The aim is to find the strain along [001] under uniaxial stress at which the mean nearest-neighbour distance of PdPtSi2 (Pmc2_1) reaches 2.4254 Å, within 0.0009 Å. Calculations with PBEsol in GPAW 26.7.0 are used to answer this. Calculations are available only at -2, -1, 0, +1 and +2 %, so the question can be answered only for these settings.

At 0 %, the initial calculation yields 2.4305 Å. It is known that stretching a crystal usually moves its atoms apart. With the current value too high, the search therefore continues at -2 %, where the result is 2.4195 Å. The last two runs, joined by a straight line, point to roughly -0.9 %. Since -1 % is the nearest setting available, it is calculated next and gives 2.4249 Å. With this value inside the tolerance, no further runs are needed.